## The biaxial strain in the (010) plane at which AlGaPN (Cm) reaches a given volume per atom

To find the biaxial strain in the (010) plane at which AlGaPN (Cm) has a volume per atom of 14.83 Å³ (within 0.03 Å³), calculations were run with PET-MAD-S 1.6 using UPET. Calculations exist at -3, -2, -1 and 0 %. Settings in between were not run.

At 0 %, the first calculation gives 15.01 Å³. At this point the value is too high. The search continues on the side given by the fact that stretching a crystal usually gives it more volume, which leads to -1 % and a result of 14.82 Å³. The result is within the tolerance, so the search stops here. Interpolated between the runs, the point where the value is exactly 14.83 Å³ lies at about -0.95 %.